Which of 13 yttrium vacancies reaches a defect formation energy of 8.5 eV, within 0.4 eV? We answer by computing candidates in turn with PBEsol in VASP 6.6.1. Known values of the outward shift of the neighbours, from earlier calculations, are listed for each candidate in the table.

| candidate | crystal structure | defect | mean outward shift of neighbours (Å) |
|---|---|---|---|
| Y3Sc2GaN6 | P3m1 | Y vacancy (site 3 of 3), cell of 35 atoms | 0.174 |
| Y3AlGaN5 | Cm | Y vacancy (site 1 of 3), cell of 29 atoms | 0.146 |
| Y2Se2S | P-6m2 | Y vacancy (6-fold site), −1% biaxial strain in the (0001) plane, cell of 34 atoms | 0.536 |
| YInO3 | R32 | Y vacancy, cell of 29 atoms | 0.183 |
| Y2MgGe2 | P4/mbm | Y vacancy, cell of 29 atoms | -0.028 |
| Y2GaN3 | P3m1 | Y vacancy (site 1 of 4), cell of 35 atoms | 0.427 |
| YVO4 | I4_1/amd | Y vacancy, cell of 35 atoms | 0.091 |
| YCuAs2 | P4/nmm | Y vacancy, cell of 31 atoms | -0.032 |
| YNi2Si2 | I4/mmm | Y vacancy, cell of 24 atoms | -0.005 |
| Y3Au3Sb4 | I-43d | Y vacancy, cell of 39 atoms | -0.018 |
| Y2ScAlN4 | P2/m | Y vacancy (site 1 of 2), cell of 31 atoms | 0.162 |
| Y2Al3N5 | R-3m | Y vacancy, cell of 39 atoms | 0.083 |
| YIn2N3 | P-3m1 | Y vacancy, cell of 23 atoms | 0.133 |

Among yttrium vacancies, those with a larger outward shift of the neighbours mostly have a higher defect formation energy, according to earlier results. The search uses this trend.

We start with the Y vacancy in Y2ScAlN4, which gives 8.0 eV.

This falls short of the target. The next candidate has a larger outward shift of the neighbours. We choose the Y vacancy in YInO3, with 0.183 Å, which yields 13.5 eV.

This exceeds the target. The next candidate has a smaller outward shift of the neighbours. We choose the Y vacancy in Y3Sc2GaN6, with 0.174 Å, which yields 8.8 eV.

This crystal is therefore the one sought, and the search ends.